Using G0W0@PBE in VASP, we look for the biaxial strain in the (0001) plane at which SiC (wurtzite) reaches a band gap of 3.236 eV, allowing a deviation of 0.010 eV. The atomic positions and cell shapes had already been relaxed with PBE before the present calculations. It is worth keeping in mind that the runs are limited to a fixed set of settings, namely -0.75, 0, +0.75 and +1.5 %.

We start at 0 % and obtain 3.158 eV. We are below the target, and with only one run the way forward is not clear. At -0.75 % the value is 3.072 eV. The linear estimate from the last two runs is about +0.68 %. The nearest available setting is +0.75 %, and there the value is 3.237 eV. This meets the target. The setting sought is +0.75 %, with 3.237 eV, found after three runs.